The aim of this series of runs is to find the share of Cl replaced by Br at which the formation energy of PdPtCl4 (single layer) reaches -0.4297 eV/atom, within 0.0030 eV/atom. Each run is a PBEsol calculation in VASP. The settings available for runs are 0, 25, 50, 87.5 and 100 %, and each run uses exactly one of them.

At 100 %, the starting point, the calculation yields -0.3836 eV/atom. The search began at one end of the settings, where the result turned out too high. Only one direction was left open after that, and the following run, at 50 %, gave -0.4165 eV/atom.

Drawing a straight line through the two most recent results puts the target at about 30 %. The closest setting that can be used is 25 %, which gives -0.4316 eV/atom. As this lies within the tolerance of the target, the search ended at this point.